The volume per atom of Hf6TaNbC8 (C2/m) depends on the biaxial strain in the (001) plane, and the task is to find the setting at which it equals 11.692 Å³ within 0.040 Å³. All calculations use PBEsol in GPAW 26.7.0. The calculations are possible at the settings -4.5, -3, -1.5 and 0 % and at no others.

As a starting point, a run at 0 % yields 11.931 Å³. Stretching a crystal usually gives it more volume, as is known from physics. With the current value too high, this fixes the side on which the next setting lies, and −1.5 % was therefore run. Its result was 11.675 Å³. This run, at −1.5 %, reaches the target with 11.675 Å³, and the search concludes after two runs. Between the runs, an interpolation places the exact value of 11.692 Å³ at about −1.40 %.